A crystal with a density of 7.60 g/cm³, within a tolerance of 0.08 g/cm³, is sought among 10 crystals that contain oxygen. Calculations are performed one crystal at a time, with HSE06 in VASP 6.6.1.

The candidates and their previously known mean atomic masses are as follows.

```json
[
  {"candidate": "SrZrO3", "structure": "R-3c", "mean atomic mass (u)": 45.4},
  {"candidate": "ScGaO3", "structure": "R3c", "mean atomic mass (u)": 32.5},
  {"candidate": "SiSn3O8", "structure": "P-4m2", "mean atomic mass (u)": 42.7},
  {"candidate": "Ca2NbAlO6", "structure": "Fm-3m", "mean atomic mass (u)": 29.6},
  {"candidate": "InAgSO", "structure": "P2/m", "mean atomic mass (u)": 67.7},
  {"candidate": "LaScO3", "structure": "R-3c", "mean atomic mass (u)": 46.4},
  {"candidate": "SnO2", "structure": "Pa-3", "mean atomic mass (u)": 50.2},
  {"candidate": "MgTaVO6", "structure": "Cm", "mean atomic mass (u)": 39.1},
  {"candidate": "Y2AlCu3O6", "structure": "C2/m", "mean atomic mass (u)": 41.0},
  {"candidate": "BaLiCuO2", "structure": "Imma", "mean atomic mass (u)": 48.0}
]
```

The choice of candidates is guided by earlier results for crystals that contain oxygen, in which a higher mean atomic mass mostly goes with a higher density.

The search begins with ScGaO3, giving 5.07 g/cm³.

Being below the target, the result points to a higher mean atomic mass. For SnO2 (mean atomic mass 50.2 u), the calculation gave 7.58 g/cm³.

With this result inside the tolerance, the search among the crystals was concluded after two runs.